Search over biaxial strain in its plane for CrGeTe3 (single layer). Target band gap: 0.543 eV ± 0.020 eV. Method LDA, program GPAW. All structures were relaxed with PBE before these calculations. The grid of settings is fixed at 0, +1.2, +2.4 and +3.6 %, so every run has to use one of these.

First run at 0 % gives 0.279 eV. Too low on the first run, which already used an extreme setting. The search can only continue on the opposite side. +1.2 % gives 0.419 eV. Drawing a line through the last two results gives about +2.3 %. At +2.4 % the result is 0.549 eV. That meets the target of 0.543 eV within tolerance. Search closed after three runs.